The target is a transverse speed of sound of 2.68 km/s, within 0.05 km/s. There are 15 crystals that contain cadmium to choose from. Candidates are calculated one by one, using PET-OMAD-S in UPET 0.3.1.

The mean atomic mass is already available for all candidates. The table gives it.

| candidate | structure | mean atomic mass (u) |
|---|---|---|
| ZnCdW2O8 | P2 | 56 |
| Zn3Cd2SeS4 | R3m | 63 |
| CdCO3 | R-3c | 34 |
| ZnBe2Cd3Se5S | P3m1 | 71 |
| CdCu2SnSe4 | Aem2 | 84 |
| CdHgTeSe | P3m1 | 130 |
| KCdCl3 | cubic perovskite | 52 |
| ZnCd6S7 | Cm | 69 |
| Mg2CdHg3S6 | Cm | 80 |
| AlInCdSe4 | I-4 | 81 |
| NaCdSb | P4/nmm | 86 |
| Al2CdS4 | I-4 | 42 |
| MgAlIn3CdS8 | R3m | 55 |
| Cd2TeSe | P-4m2 | 108 |
| MgCd3Te2S2 | R3m | 85 |

Among crystals that contain cadmium, a higher mean atomic mass mostly goes with a lower transverse speed of sound. Earlier results show this. We use it to pick the next candidate.

1. The first calculation is for ZnBe2Cd3Se5S. It gives a transverse speed of sound of 2.09 km/s.
2. This lies below the target. A lower mean atomic mass should help. Al2CdS4 is taken next, with a mean atomic mass of 42 u. The result is 2.68 km/s.

This is the crystal we were looking for.